Lattice parameter a screening across crystals with the rock-salt structure

Sought: a crystal, out of 9 crystals with the rock-salt structure, whose lattice parameter a is within 0.07 Å of 5.61 Å. Method: PET-OMat-S. Program: UPET. One candidate per run. The mean atomic mass of each candidate is already known:

```
candidate  mean atomic mass (u)
TbN                       86.47
GeTe                     100.11
CoP                       44.95
InSb                     118.29
NaSb                      72.38
VB                        30.88
PbSb                     164.48
ZrGe                      81.93
BeTe                      68.31
```

Earlier results for crystals with the rock-salt structure show that those with a higher mean atomic mass mostly have a larger lattice parameter a. This guides the choice of candidates.

Run 1: InSb, lattice parameter a 6.15 Å.

This is too high, so a crystal with a lower mean atomic mass is next: TbN, with a mean atomic mass of 86.47 u. It gives 4.94 Å.

Linear estimate from the last two points: target at a mean atomic mass of about 104.09 u. Closest remaining candidate: GeTe, at 100.11 u. Result: 6.00 Å.

Search ended without a match. From the results obtained and the search rule, the wanted crystal should have a mean atomic mass between 86.47 u and 100.11 u. No untried candidate falls in this interval. Closest result: GeTe, with 6.00 Å.